## The strain normal to the plane of ZrHf4CN4 (R3m) as a function of biaxial strain in the (0001) plane

The aim here is to find the biaxial strain in the (0001) plane that gives ZrHf4CN4 (R3m) a strain normal to the plane of 0.944 %, within 0.200 %. I ran the calculations with PBE in VASP. The settings are limited to -2, -1, +1 and +2 %, so any run has to use one of them.

The search began at -2 %, with a result of 1.642 %. The value so far is too high. Since a crystal that is stretched in a plane usually gets thinner across it, I moved to +1 %, which gave -0.753 %. Following a straight line through the last two runs leads to about -1.1 %. The nearest available setting, -1 %, gave 0.817 %. Since this lies within the tolerance, no further runs were needed. The search took three runs in total.